Which of 11 crystals that contain carbon has a Young's modulus of 482.76 GPa, within 10.00 GPa? The Young's modulus is calculated with r2SCAN in the unnamed plane-wave code, one candidate at a time. Each candidate has a volume per atom from earlier calculations. These are listed below.

```
candidate          volume per atom (Å³)
Hf4C3N (Pm-3m)                    12.26
TaMoC2 (Pmm2)                     10.91
Ti3NbC4 (Pm-3m)                   10.44
SiGe6Sn4C (Cm)                    24.00
HfTiC2 (P4/nmm)                   11.40
TiWC2 (Pmm2)                      10.61
Nb2WCN2 (P3m1)                    10.75
HfTi2C3 (I4/mmm)                  11.00
Mo2AlC (P-6m2)                    13.07
TaSiC2 (P-4m2)                    12.34
Nb2SnC (P6_3/mmc)                 15.91
```

The choice of the next candidate follows a trend from earlier results for crystals that contain carbon: where the volume per atom is larger, the Young's modulus is mostly lower. The search starts with TiWC2, which gives 348.37 GPa. Below target, so the next candidate is Ti3NbC4, with a smaller volume per atom of 10.44 Å³. It gives 487.45 GPa. This crystal is the one sought, and the search stops after two runs.